## Control of the band gap of InAlN2 (R-3m) by biaxial strain in the (0001) plane

The question was at which biaxial strain in the (0001) plane the band gap of InAlN2 (R-3m) comes to 1.59 eV, within 0.02 eV. We answered it with PBE calculations in CP2K. Calculations are available only at -1, 0, +1 and +2 %.

A first calculation at -1 % yielded 1.68 eV.
Starting at the limit of the range, the first run gave too high a value. The remaining settings all lie on one side of it. Of these, +1 % comes next. Its run gives 1.43 eV.
A linear estimate from the last two runs places the target near -0.3 %. We used the nearest available setting, 0 %, and obtained 1.58 eV.
This run, at 0 %, gave 1.58 eV and met the target. In total, the search took three runs.